Calculations with PBEsol in VASP 6.6.1, done for one candidate at a time, are used to find which of 13 crystals that contain aluminium has a maximum zone-centre phonon frequency without LO shift of 671.2 cm⁻¹, within 20.0 cm⁻¹. Known values of volume per atom, from earlier calculations, are collected in the table below for all candidates.

```
candidate,volume per atom (Å³)
Ga3AlN4 (P-43m),11.136
Al2Ga2As3P (P-4m2),22.169
AlGaCu2O4 (P-3m1),10.433
LaMg2Al3 (P6/mmm),21.499
Al3In2As5 (Imm2),24.877
TiAl2 (Cmmm),15.572
Al5GaN6 (P31m),10.612
Al3AsP2 (Imm2),21.243
Y2ScAlN4 (Cmmm),12.405
GaAlSb2 (I-42d),28.975
Al2CuSe4 (spinel),20.195
ZnAlAsSe (R3m),22.647
AlInCd2O5 (P6_3/mmc),13.647
```

For crystals that contain aluminium, earlier results point to a trend: a larger volume per atom mostly comes with a lower maximum zone-centre phonon frequency without LO shift. The choice of candidates follows it. A first calculation, for Ga3AlN4, yields a maximum zone-centre phonon frequency without LO shift of 692.9 cm⁻¹. Too high. Moving to a larger volume per atom, the next choice is Y2ScAlN4 (12.405 Å³), which yields 665.7 cm⁻¹. This is the crystal that was looked for, and the search ends here.